### Determination of the biaxial strain in the (0001) plane at which CoRuSi2Sb2 (R3m) reaches a target strain normal to the plane

The question is at which biaxial strain in the (0001) plane the strain normal to the plane of CoRuSi2Sb2 (R3m) equals −1.4 %, to within 0.2 %. It is answered by PBEsol calculations carried out in VASP 6.6.1. Runs are available only at the following settings: -1, -0.5, +0.5 and +1 %.

Run 1, at +0.5 %: −0.7 %.

Because a crystal that is stretched in a plane usually gets thinner across it, and the value obtained so far is too high, the search moves to +1 %. This run gives −1.4 %.

This value lies within the tolerance around the target of −1.4 %, so the search stops here.